To find a crystal with a minimum direct gap of 0.9 eV within 0.1 eV among 10 crystals that contain gallium, candidates are calculated one after another with PBE+D3 in Quantum ESPRESSO. Geometries come from a separate, earlier relaxation with PBE+D3(BJ). The mean atomic mass of each candidate is already known and listed below.

```
candidate,mean atomic mass (u)
Ga3InSe2S2 (P3m1),68.3
GaB3P2N2 (Imm2),24.0
AlGa3B4P4N4 (P-6m2),28.7
Al2GaBN4 (Cm),23.8
Ga3InSe3S (P3m1),74.1
GaInSe2 (R3m),85.6
GaInS2 (P6_3mc),62.2
Ga3InSe4 (P3m1),80.0
GaS (R-3m),50.9
GaInSe2 (P6_3mc),85.6
```

The choice is guided by earlier results for crystals that contain gallium: in these, a higher mean atomic mass mostly comes with a smaller minimum direct gap.

First, Ga3InSe3S is calculated, giving a minimum direct gap of 0.7 eV. Since the result falls short of the target, the next choice is Ga3InSe2S2, whose mean atomic mass of 68.3 u is lower. It yields 0.9 eV. This crystal is the one sought, which ends the search after two runs.